The question addressed here is which of 12 crystals that contain arsenic has a Debye temperature of 393.3 K, within 10.0 K. The Debye temperature is calculated with PBEsol in VASP 6.6.1 for one candidate at a time. Previous calculations supply the mean nearest-neighbour distance of all candidates considered here, which are listed in the following table.

```
candidate           structure  mean nearest-neighbour distance (Å)
Al4Sb2AsP                  Cm                               2.4766
B3AsP2                   Imm2                               1.9691
Al3InAs4                P-43m                               2.4863
Al4Sb3As                  R3m                               2.5893
SrCaAsCl                 Pmmm                               2.8884
Al3In2As3P2              Imm2                               2.4579
Al3Ga2As3P2              Imm2                               2.4131
InAs                 wurtzite                               2.6363
Al4SbAs3                 P3m1                               2.4875
InBAsP                    R3m                               2.1415
Rb2BiAsO6               Fm-3m                               2.1124
RbAsO3       cubic perovskite                               2.0996
```

Earlier results for crystals that contain arsenic show that those with a larger mean nearest-neighbour distance mostly have a lower Debye temperature, and this trend guides the choice of candidates. Starting with Al4Sb3As, the calculation gives a Debye temperature of 298.0 K. Because the value is below the target, Al3In2As3P2 is tried next, since its mean nearest-neighbour distance of 2.4579 Å is smaller. It returns 338.0 K. This falls short of the target, and the search therefore turns to a crystal with a smaller mean nearest-neighbour distance, namely Al3Ga2As3P2 (2.4131 Å). Its result is 398.3 K. This crystal is therefore the one that was sought, and the search ends here.